Which of the crystals that contain strontium has the wanted formation energy

The target is a formation energy of −3.18 eV/atom, with a tolerance of 0.10 eV/atom, among 14 crystals that contain strontium. Each candidate is calculated separately with PBE in Quantum ESPRESSO.

The table lists the volume per atom for each candidate, as obtained in earlier calculations.

```
candidate,volume per atom (Å³)
Sr2SbPO6 (Fm-3m),12.695
SrHg (CsCl type),32.117
BaSrHf2O6 (P4_2/mcm),14.388
Sr2HfRuO6 (C2/m),13.147
Sr3Ti2SnO9 (P4/mmm),12.776
BaSrHfNbO6 (Pmmm),14.140
SrTiO3 (P4mm),12.240
SrLiB3S6 (Cc),21.790
SrCaHfAlO6 (F-43m),12.330
SrSnO3 (Imma),13.779
Sr2NbRuO6 (I4/m),12.808
SrCa (P4/mmm),48.269
SrHfSb2S2 (P4mm),24.681
Sr3In (Fm-3m),40.631
```

The choice follows a trend seen in earlier results for crystals that contain strontium: those with a larger volume per atom mostly have a higher formation energy as well.

1. The first candidate is Sr3In, with a formation energy of −0.14 eV/atom.
2. The result is above the target, so I moved to a crystal with a smaller volume per atom, namely SrTiO3 at 12.240 Å³. It gives −3.15 eV/atom.

This is close enough to −3.18 eV/atom, and the search ends here after two runs.